# Screening of crystals of three elements for a given formation energy

We ask which of 11 crystals of three elements has a formation energy of -0.437 eV/atom, within 0.100 eV/atom. We compute the formation energy for one candidate at a time with LDA in ABINIT.

For guidance, the known mean atomic mass of each candidate appears below.

| candidate | structure | mean atomic mass (u) |
|---|---|---|
| TiSi2O6 | C222 | 22.2 |
| PbZrO3 | cubic perovskite | 69.3 |
| LiAgO | half-Heusler | 43.6 |
| GaAlN2 | P-4m2 | 31.2 |
| Ba4SO3 | Pm-3m | 78.7 |
| LiGaO2 | P4/mmm | 27.2 |
| ScAlPd2 | Heusler | 71.2 |
| Be2HgS3 | P3m1 | 52.5 |
| RuOs3Si4 | Im-3m | 98.0 |
| In3AsP2 | I-4m2 | 80.2 |
| GeSnPb2 | P-4m2 | 151.4 |

In earlier results for crystals of three elements, a higher mean atomic mass usually accompanies a higher formation energy. Candidates are chosen with this in mind.

1. Our first candidate, GaAlN2, yields -1.291 eV/atom.
2. Since the value is below the target, we try Be2HgS3, with a higher mean atomic mass of 52.5 u. This gives -0.765 eV/atom.
3. By a linear estimate, the target corresponds to a mean atomic mass of about 65.8 u. PbZrO3, at 69.3 u, is the nearest remaining choice. It yields -2.730 eV/atom.
4. PbZrO3 departs from the expected trend. Its result lies further from the target. Other factors besides the mean atomic mass must matter. Since the value is below the target, we try GeSnPb2, with a higher mean atomic mass of 151.4 u. This gives 0.244 eV/atom.
5. The value lies above the target, so we move to a lower mean atomic mass. RuOs3Si4 has 98.0 u and gives -0.473 eV/atom.

The target is met by RuOs3Si4, with -0.473 eV/atom. The search used five runs in total.